## Search for a given volume per atom among crystals that contain magnesium

To find which of 16 crystals that contain magnesium came to a volume per atom of 25.906 Å³, within 0.700 Å³, candidates were calculated singly in UPET with PET-MAD-S 1.6.

For all candidates, the mean atomic mass was known beforehand:

\begin{tabular}{lrr}
\hline
candidate & structure & mean atomic mass (u) \\
\hline
KMgH3 & cubic perovskite & 13.3 \\
LuMg & CsCl type & 99.6 \\
Mg3B2O6 & Pnnm & 17.3 \\
Y4Mg2Ge3Sb & Amm2 & 74.4 \\
Mg2Zn & antifluorite & 38.0 \\
MgZn5Hg2Te8 & P3m1 & 110.8 \\
Mg3Zn3Se2S4 & P3m1 & 46.3 \\
LiMgPdSn & F-43m & 64.1 \\
Mg6AlB3S12 & Pm & 26.8 \\
MgF2 & Imma & 20.8 \\
MgZn2CdSe2S2 & Cmm2 & 61.2 \\
Mg3Zn6Cd3Se11S & P31m & 71.0 \\
YMgAg & P-62m & 73.7 \\
Mg3SbAs & C2/m & 53.9 \\
MgCl2 & rutile & 31.7 \\
MgCdHgTe3 & P3m1 & 120.0 \\
\hline
\end{tabular}

Earlier results for crystals that contain magnesium showed that those with a higher mean atomic mass mostly had a larger volume per atom, and this guided the choice of candidates.

YMgAg was calculated first. Its volume per atom was 23.253 Å³.

The value lay below the target, so LuMg, with a higher mean atomic mass (99.6 u), followed. It gave 25.492 Å³.

This crystal matched the target of 25.906 Å³, and the search was ended after two runs.